At which biaxial strain in the (001) plane does the effective hole mass of LaAl2BiO6 (P4_2/mcm) reach 0.55 mₑ, within 0.02 mₑ? We answer this with PBEsol calculations in VASP. Calculations are available only at -3, -2, -1 and 0 %.

The run at 0 % returns 1.03 mₑ.
The opening run at an extreme setting came out too high, which leaves settings on one side only. At −2 %, the value is 0.61 mₑ.
Moving further in the same direction, to −3 %, yields 0.54 mₑ.
The result lies within tolerance, so the search stops after three runs.
Between the runs, interpolation gives about −2.86 % for exactly 0.55 mₑ.